Looking through films that contain nickel for the right ionisation energy

Among 9 films that contain nickel, we looked for a crystal whose ionisation energy came to 4.205 eV, to within 0.100 eV, running r2SCAN in the unnamed plane-wave code for one candidate at a time. Earlier calculations had already given us the mean nearest-neighbour distance of all the candidates. They are listed here.

| candidate | crystal structure | film | mean nearest-neighbour distance (Å) |
|---|---|---|---|
| BaY2NiO5(100) | Immm | 3.7 Å | 2.17 |
| MgNiO3(0001) | R-3 | 4.5 Å | 1.86 |
| NiMoO4(110) | Cmcm | 14.1 Å | 1.79 |
| SrNiO3(10-10) | P6_3mc | 4.6 Å | 1.99 |
| LaNiBi(110) | half-Heusler | 11.7 Å | 2.69 |
| BaNiO3(11-20) | P6_3mc | 8.4 Å | 2.01 |
| NiWO4(110) | P2/c | 7.1 Å | 1.86 |
| HfNiGe(110) | half-Heusler | 12.3 Å | 2.46 |
| BaNiF6(11-20) | – | 11 Å, F at the surface | 1.90 |

For films that contain nickel, earlier results suggested that when the mean nearest-neighbour distance was larger, the ionisation energy was mostly lower. That steered the choice. The search began with BaNiF6(11-20), at 8.985 eV. The value was too high. Next came LaNiBi(110), a crystal with a larger mean nearest-neighbour distance (2.69 Å), and it gave 3.431 eV. To bring the value up, the next pick had a smaller mean nearest-neighbour distance. It was HfNiGe(110), whose mean nearest-neighbour distance was 2.46 Å, and the result was 4.159 eV. That matched 4.205 eV, which made this the crystal we had been after.